Target: a defect formation energy of 5.51 eV, within 0.20 eV, from a pool of 8 point defects in crystals that contain tungsten. Each run covers one candidate, using PBE+D3(BJ) in VASP 6.6.1.

Earlier calculations give the maximum shift of a host atom of each candidate, listed below.

| candidate | crystal structure | defect | max. shift of a host atom (Å) |
|---|---|---|---|
| W3MoSe6S2 | Pm | Mo-on-W antisite (site 2 of 3), cell of 24 atoms | 0.0 |
| W2Mo2SeS7 | Pm | W-on-Mo antisite (next to 6 S), cell of 24 atoms | 0.0 |
| TaW3Se4S4 | P3m1 | W vacancy (next to 6 S), cell of 35 atoms | 0.3 |
| W4MoSe5S5 | Cm | S-on-Se antisite (site 4 of 5), cell of 30 atoms | 0.0 |
| Ta2W2Te3Se5 | P3m1 | H interstitial, cell of 37 atoms | 0.1 |
| W2MoSnS8 | P3m1 | S vacancy (site 6 of 8), cell of 35 atoms | 0.1 |
| WMoTe2S2 | P3m1 | W vacancy, cell of 23 atoms | 0.3 |
| W3MoSe4S4 | Pmm2 | W vacancy (site 1 of 3), cell of 23 atoms | 0.1 |

For point defects in crystals that contain tungsten, earlier results mostly pair a larger maximum shift of a host atom with a higher defect formation energy. Candidates are picked with this in mind.

For the W-on-Mo antisite in W2Mo2SeS7, the first candidate, the result is 0.19 eV. The value lies below the target. Next is the W vacancy in TaW3Se4S4, whose maximum shift of a host atom of 0.3 Å is larger, and it gives 5.58 eV. That matches the target of 5.51 eV, and the search among crystals stops here.